### A search among crystals of four elements for a chosen shear modulus

In this section I look among 11 crystals of four elements for one whose shear modulus is 77.46 GPa, to within 6.00 GPa. Each candidate was calculated in turn with PET-OMAD-S, using UPET 0.3.1.

Earlier calculations provide the mean nearest-neighbour distance of every candidate, and I collect them here.

```
candidate            mean nearest-neighbour distance (Å)
AlIn5Sb4P2 (P3m1)                                  2.648
Ti3VSi2Ge2 (Pm)                                    2.487
TaNb2CN2 (P-6m2)                                   2.210
Hf6Al2CN (C2/m)                                    2.364
ZrAlWC (P-6m2)                                     2.346
CaMg2BiN (P4/mmm)                                  2.435
HfTaVC3 (Imm2)                                     2.166
Sc3Al3Ga2As8 (Cmm2)                                2.492
Ca2Mg3CdSb4 (Cm)                                   2.910
HfWCN (P31m)                                       2.205
Al5GaPN5 (P3m1)                                    1.940
```

Earlier results for crystals of four elements show that those with a larger mean nearest-neighbour distance mostly have a lower shear modulus. I use this to guide the choice of the next candidate.

1. A first calculation, for HfTaVC3, gives 157.58 GPa.
2. Too high. The next choice is therefore Sc3Al3Ga2As8, with a larger mean nearest-neighbour distance of 2.492 Å. Its result is 12.69 GPa.
3. A linear estimate from the last two results places the target near a mean nearest-neighbour distance of 2.346 Å. The closest remaining candidate is ZrAlWC (2.346 Å), which gives 99.79 GPa.
4. On a linear estimate, the target corresponds to a mean nearest-neighbour distance of about 2.383 Å. Among the candidates not yet tried, Hf6Al2CN is closest with 2.364 Å. Its result is 80.85 GPa.

I stop here, since this crystal meets the target of 77.46 GPa.